Calculations with PBEsol in GPAW 26.7.0 were used to find at which biaxial strain in the (10-10) plane the in-plane stress of InBAsP (P3m1) came to 1.407 GPa, within 0.300 GPa. The calculations could be set up only at the following settings: -1.6, -0.8, +0.8 and +1.6 %.

A first run was made at -0.8 %, giving -1.588 GPa. The value so far was too low. Since more stretching needs more tensile stress, the next run used +0.8 %, which gave 1.515 GPa. This met the target within the tolerance. In all, two runs were made. By interpolation between the runs, the value would be exactly 1.407 GPa at about +0.744 %.